Searching crystals that contain sulfur for a given minimum direct gap

Calculations with HSE06 in the unnamed code, done one candidate at a time, were used to find which of 11 crystals that contain sulfur has a minimum direct gap of 1.481 eV, within 0.100 eV. The input structures are r2SCAN-relaxed. Mean atomic mass is available for all candidates beforehand:

| candidate | structure | mean atomic mass (u) |
|---|---|---|
| HgGeS | P3m1 | 101.8 |
| ZrSF2 | P4/mmm | 40.3 |
| SnPb3Te2S2 | P4/mmm | 132.5 |
| Zn5Cd2S7 | R3m | 55.4 |
| Ca2MgS3 | Cc | 33.4 |
| ZnS | R3m | 48.7 |
| Ag2S3 | Fdd2 | 62.4 |
| Mg5TeSe3S | Imm2 | 51.8 |
| Pb3Se2S | C2/m | 135.3 |
| Be4S3O | P-43m | 18.5 |
| Cd5Se4S | R3m | 91.0 |

Among crystals that contain sulfur, a higher mean atomic mass has mostly gone with a smaller minimum direct gap in earlier results, so the search uses that. I started with ZrSF2. Result: 2.138 eV. The result is too high. Ag2S3, whose mean atomic mass is 62.4 u and so higher, gives 1.989 eV. Above target, so the next candidate has a higher mean atomic mass: Cd5Se4S at 91.0 u. It gives 1.521 eV. That is close enough to 1.481 eV to be within the tolerance, so this crystal is the one sought.